We determine the biaxial strain in the (100) plane at which the volume per atom of MnCdTe2 (Pmmm) reaches 26.00 Å³ within 0.06 Å³, using PBE calculations in the unnamed code. Calculations are available only at the following settings: -2, -1, 0, +1 and +2 %.

An initial run at +1 % gives 26.94 Å³. The current value is too high. Since stretching a crystal usually gives it more volume, the next run uses −1 % and gives 26.28 Å³. Taking the last two results as linear gives about −1.8 % for the target. The nearest available setting is −2 %, with 26.03 Å³. With this result inside the tolerance, the search concludes after three runs.

The table below lists every run in the sequence in which it was carried out.

```
strain (%)  volume per atom (Å³)
1                          26.94
−1                         26.28
−2                         26.03
```